Among 8 crystals that contain boron, the aim is to find one with a minimum direct gap of 0.83 eV, within 0.10 eV. The minimum direct gap is calculated with LDA (VWN) in FLEUR, one candidate at a time. The geometries used here come from an earlier relaxation with PBEsol.

The mean atomic mass is already known for every candidate. The table below lists it.

| candidate | structure | mean atomic mass (u) |
|---|---|---|
| AlBPN | R3m | 21 |
| InBN2 | R3m | 38 |
| AlBN2 | R-3m | 16 |
| AlBAs2 | P-4m2 | 47 |
| Al2BN3 | P3m1 | 18 |
| GaBPN | P3m1 | 31 |
| AlB2Sb3 | Imm2 | 69 |
| LiBC | P6_3/mmc | 10 |

In crystals that contain boron, the minimum direct gap and the mean atomic mass have mostly varied in opposite directions in earlier results. The search relies on this tendency when choosing candidates.

The first candidate is Al2BN3. Its minimum direct gap comes out as 3.99 eV. This result is too high. A crystal with a higher mean atomic mass is taken next. This is AlB2Sb3, with a mean atomic mass of 69 u, and it gives 0.48 eV. The value falls short of the target, so the search moves to a lower mean atomic mass. The next candidate, AlBAs2, has 47 u. It yields 0.60 eV. This result is too low. A crystal with a lower mean atomic mass is taken next. This is InBN2, with a mean atomic mass of 38 u, and it gives 0.88 eV. This is the crystal that was looked for. No further candidate needs to be examined.